Finding the share of Al replaced by Ga that gives Al2PtRu (Heusler) a chosen lattice parameter a

For Al2PtRu (Heusler), the question is which share of Al replaced by Ga brings the lattice parameter a to 6.0067 Å within 0.0008 Å. Calculations with r2SCAN in VASP 6.6.1 were used to find out. In practice, runs were possible at the following settings and no others: 0, 6.25, 12.5 and 25 %.

A first run was made at 25 %, and the result is 6.0228 Å. The first run used the setting at one end of the available range, and the value it gave was too high. This meant that only the settings on one side of it were left to try, so the next run used 12.5 %, which gave 6.0151 Å. The value moved towards the target without reaching it, so 6.25 % was tried next and gives 6.0106 Å. A straight line through the last two runs reaches the target at about 0.8 %. The nearest available setting is 0 %, which gives 6.0064 Å. This lies close enough to the target of 6.0067 Å, and the search was therefore stopped after four runs.